Of 11 crystals of space group P2/m that contain tin, the one whose mean nearest-neighbour distance equals 2.6015 Å to within 0.0100 Å is to be identified. Calculations are done singly, with LDA using SIESTA 5.4.2.

The mean atomic mass of each candidate, known beforehand, is given in the table below.

| candidate | mean atomic mass (u) |
|---|---|
| NbSnSe2S2 | 72.28 |
| Ag3PtSn4 | 124.19 |
| Cu3PtSn4 | 107.57 |
| Au3PtSn4 | 157.60 |
| SnPbPBr | 109.20 |
| Li3PtSn4 | 86.34 |
| HfSn3O8 | 55.22 |
| WSnSe4 | 103.07 |
| GeSnS4 | 53.26 |
| TiSnS4 | 49.14 |
| ZrSn3S8 | 58.65 |

The choice is guided by a trend seen in earlier results for crystals of space group P2/m that contain tin: where the mean atomic mass is higher, the mean nearest-neighbour distance is mostly larger as well.

First, GeSnS4 was calculated, giving 2.4687 Å. As the value is too low, the search moved to a higher mean atomic mass, choosing NbSnSe2S2 (72.28 u). The calculation gave 2.5217 Å. A linear estimate from the last two results placed the target at a mean atomic mass of about 100.92 u. The nearest candidate left was WSnSe4 (103.07 u), which gave 2.5615 Å. Drawing a straight line through the previous two results pointed to a mean atomic mass of about 134.01 u. Among those left, Ag3PtSn4 (124.19 u) was closest. Its result was 2.7440 Å. The straight line through the two latest results met the target at a mean atomic mass of about 107.70 u, and Cu3PtSn4, at 107.57 u, was the nearest candidate left. It gave 2.5950 Å. This identifies the crystal in question, and no further candidates were examined.